The task is to find the share of As replaced by Sb giving As2O3 (P2_1/c) a formation energy of -1.1882 eV/atom, to within 0.0080 eV/atom. Runs are done with PBE+D3(BJ) in Quantum ESPRESSO. The available settings are limited to 0, 37.5, 50, 75 and 100 %.

Starting at 75 % gives -1.2586 eV/atom.
The value is too low, but a single run cannot tell which way to move. At 37.5 % we get -1.1860 eV/atom.
The result meets the target of -1.1882 eV/atom within tolerance, and the search is complete.